# Which pressure sets the density of SrTiAl2O6 (R32) to a given value

For SrTiAl2O6 (R32), I searched for the pressure that gives a density of 4.742 g/cm³ within 0.008 g/cm³, using r2SCAN in VASP. There are no runs outside 0, 1.5, 3 and 6 GPa, so intermediate settings cannot be checked.

At 6 GPa the result is 4.862 g/cm³. The value so far is too high. Since pressure raises the density, the next setting to try is 1.5 GPa, which gives 4.747 g/cm³. That is close enough to 4.742 g/cm³ to be within the tolerance, so no further runs are needed.